# Film height of SnSe2 (single layer) as a function of biaxial strain in its plane

For SnSe2 (single layer), the biaxial strain in its plane is varied until the film height is within 0.01 Å of 3.13 Å. The runs use PBEsol in GPAW. The available settings are limited to 0, +1.5, +3 and +6 %.

The search begins at 0 %, which gives 3.17 Å.

The first run used the setting at one end of the range. Its value was too high. Only settings on one side are left, so +1.5 % is next. It gives 3.13 Å.

This meets the target: at +1.5 %, the result is 3.13 Å, after two runs in total.